In this exercise, the biaxial strain in the (001) plane is varied until the density of HgCdSe2 (Cm) equals 7.13 g/cm³ within 0.01 g/cm³. The values are calculated with Stillinger-Weber using LAMMPS. Calculations are available only at the following settings: -1.5, -0.75, 0, +0.75 and +1.5 %.

At 0 %, the initial run gives 7.00 g/cm³. As the value found so far is too low and stretching a crystal usually lowers its density, the search continues with -0.75 %. The result at this setting is 7.06 g/cm³. A linear estimate from the last two results places the target near -1.63 %. We therefore run at -1.5 %, the nearest setting available, and obtain 7.13 g/cm³. The result is within the tolerance, so the target of 7.13 g/cm³ is met and no further runs are needed.